The aim is to find which of 13 crystals of space group C2 has a band gap of 1.19 eV within 0.09 eV. Calculations with PBEsol in VASP treat the candidates one after the other. The candidates and their known mean atomic mass are as follows.

```
candidate	mean atomic mass (u)
LiAl4Ag3O8	35.40
SiGeSn2Se4S4	65.19
InAu4Sb	170.74
Al2Ga2SbAs2P	62.00
GaFe2AgTe4	99.96
FePdSn2Pb2	135.68
Zn2GaIn3Te8	111.84
NiAuSn6Bi2	138.59
AlIn3Hg2Te8	128.10
Zn4Si3SnP8	44.52
Si3SnO8	27.58
Tl2Fe2Ni2TeS3	86.16
K6HS2Cl	33.52
```

The choice of candidates follows a trend seen in earlier results for crystals of space group C2. In these, a higher mean atomic mass usually comes with a smaller band gap.

1. Our first calculation, for K6HS2Cl, gives 2.23 eV.
2. A higher mean atomic mass should lower the result, so we calculate Tl2Fe2Ni2TeS3, with 86.16 u, and find 0.00 eV.
3. A straight line through the last two results puts the target at a mean atomic mass of about 58.07 u. Of the remaining candidates, Al2Ga2SbAs2P comes closest (62.00 u) and gives 0.67 eV.
4. From a straight line through the two most recent results, the target corresponds to a mean atomic mass of about 43.25 u. The closest remaining crystal is Zn4Si3SnP8 (44.52 u), with a result of 1.19 eV.

This makes it the crystal sought, and the search stops here.